## Tuning the mean nearest-neighbour distance of CoNiRuSi6 (P3m1) by biaxial strain in the (0001) plane

The aim of this search is to find the biaxial strain in the (0001) plane at which the mean nearest-neighbour distance of CoNiRuSi6 (P3m1) reaches 2.339 Å, within 0.001 Å. Each setting is checked by a calculation with PBE in the unnamed code. The available settings are -1.5, -0.75, 0, +0.75 and +1.5 %, and runs at any other setting are not possible.

The initial run is made at 0 % and returns 2.334 Å. It is known that stretching a crystal usually moves its atoms apart. With the value so far too low, the workflow continues on the side this indicates and calculates +1.5 %, which yields 2.347 Å. The linear estimate from the last two runs is about +0.58 %. Taking the nearest available setting, +0.75 %, the calculation gives 2.340 Å. Since the result falls inside the tolerance, the search is complete after three runs.